We look for the pressure that brings the mean nearest-neighbour distance of CdSnO2 (P4mm) to 2.2039 Å, with a tolerance of 0.0006 Å, using PBE+D3(BJ) calculations in GPAW 26.7.0. Calculations can only be run at the following settings: 0, 0.5, 1 and 2 GPa.

The first calculation is made at 0 GPa and gives 2.2072 Å. The value so far is too high. Since pressure usually brings the atoms closer together, the next setting should be 1 GPa, which gives 2.2003 Å. From a straight line through the two most recent points, the target lies near 0.48 GPa. At 0.5 GPa, the nearest available setting, the result is 2.2035 Å. That is within the tolerance, so the search finishes after three runs.